Which thickness of a film with (010) faces gives TaVO5 (P2_1/m) an ionisation energy of 6.89 eV, within 0.02 eV? To find out, we calculate the ionisation energy with PBE in GPAW 26.7.0 at several settings. The choice is restricted to 3.7, 5.6, 7.5 and 9.4 Å, since these are the only settings at which a run can be made.

Starting at 3.7 Å, we find 6.94 eV. Starting at an end of the range gave a value that was too high. That leaves a single direction to search in, and the next choice is 7.5 Å. It yields 6.66 eV. Since 3.7 Å and 7.5 Å bracket the target, the next run is at 5.6 Å, between the two. The result is 6.90 eV. This result lies within the tolerance, which completes the search.